### Biaxial strain in the (0001) plane and the volume per atom of Nb3MoO6 (R3)

The aim is to find the biaxial strain in the (0001) plane at which the volume per atom of Nb3MoO6 (R3) reaches 11.21 Å³, within 0.01 Å³. This is determined by calculations with PBEsol in VASP 6.6.1. Results may be obtained at -0.5, 0, +0.5 and +1 %, but not at intermediate or other settings.

Starting at 0 %, the calculation gives 11.10 Å³. At this stage the result was too low. It is known that stretching a crystal usually gives it more volume. Accordingly, the search moved to +0.5 %, where the calculated value was 11.16 Å³.

The straight line through the two most recent points crosses the target at about +0.92 %. A run at +1 %, the nearest available setting, gives 11.21 Å³. This result lies within the tolerance, and the search ended.

The following table gives all runs in order of execution.

| strain (%) | volume per atom (Å³) |
|---|---|
| 0 | 11.10 |
| 0.5 | 11.16 |
| 1 | 11.21 |